For InBr (Cmcm), we look for the pressure that gives a minimum direct gap of 1.17 eV within 0.03 eV. The minimum direct gap is calculated with r2SCAN, using VASP 6.6.1. Runs can be done at 0, 1.5, 3 and 4.5 GPa, and at no other setting.

Starting at 0 GPa, the calculation gives 1.63 eV.

The result of the first run, made at the edge of the range of settings, was above the target. This leaves settings on one side only. Of these, 1.5 GPa is run next, with the result 1.37 eV.

A straight line through the last two runs reaches the target at about 2.7 GPa. The nearest available setting is 3 GPa, and it gives 1.18 eV.

No further runs are needed, because this value is within the tolerance. In total, the search took three runs.

The table below lists all runs described above, in the order in which they were made.

```
pressure (GPa),minimum direct gap (eV)
0,1.63
1.5,1.37
3,1.18
```